### Which of the crystals of space group I-4m2 has the wanted band gap?

Consider 12 crystals of space group I-4m2. Using PBE in Elk, we calculate the band gap candidate by candidate until one reaches 0.232 eV within 0.050 eV. The calculations were done on structures relaxed beforehand with a separate method, PBEsol. For each candidate we already know the mean atomic mass, as shown in the following table.

| candidate | mean atomic mass (u) |
|---|---|
| SiGe | 50.4 |
| AlGa2As2P | 57.9 |
| SrNiAgAs2 | 80.8 |
| ZnHg2Se3 | 117.2 |
| AlGa2Sb3 | 88.6 |
| Si2SnC3 | 35.2 |
| Ga3Sb2As | 87.9 |
| Si2PbC3 | 49.9 |
| Si2GeC3 | 27.5 |
| Si4GeSn | 50.6 |
| Cd5TeSe2S2 | 91.2 |
| Si2Ge3Sn | 65.5 |

Earlier results for crystals of space group I-4m2 show that mean atomic mass and band gap mostly move in opposite directions, so that a higher mean atomic mass tends to go with a smaller value of band gap. We use this to guide the choice among the candidates.

The search opens with SiGe, whose band gap is 0.477 eV. We are above the target and therefore move to a higher mean atomic mass. For Si2Ge3Sn, at 65.5 u, we find 0.207 eV. This crystal is therefore the one we were looking for.